Which of 12 crystals of space group P-3m1 has a Sommerfeld coefficient of 4.8 mJ/(K²·mol of atoms), within 0.1 mJ/(K²·mol of atoms)? We calculate the Sommerfeld coefficient for one candidate at a time with PBEsol+DMFT in w2dynamics 1.1.5 on the bands of Quantum ESPRESSO 7.5. The structures were relaxed beforehand with r2SCAN. DMFT describes the paramagnet at 600 K.

The table below shows the quasiparticle mass enhancement of each candidate, as found in earlier calculations.

| candidate | mass enhancement |
|---|---|
| Zr2VC3 | 1.14 |
| ZrNbC2 | 1.04 |
| Ti3PO2 | 1.40 |
| BaSr2V3O9 | 1.64 |
| Zr2NbN3 | 1.05 |
| Ga2Ni9Ge | 1.67 |
| Al3NiCu2 | 1.04 |
| Ti3AsO2 | 1.37 |
| Ta2VC3 | 1.14 |
| Ba3CaRu2Se9 | 1.08 |
| Ti3NO2 | 1.43 |
| Ti3SbO2 | 1.38 |

Earlier results for crystals of space group P-3m1 link the two properties: a larger quasiparticle mass enhancement usually means a larger Sommerfeld coefficient. We use this to choose.

The first candidate is Ti3NO2. Its Sommerfeld coefficient comes out as 1.8 mJ/(K²·mol of atoms).

The result falls short of the target, so a larger quasiparticle mass enhancement is needed. Ga2Ni9Ge has 1.67 and gives 4.8 mJ/(K²·mol of atoms).

This is the crystal we looked for.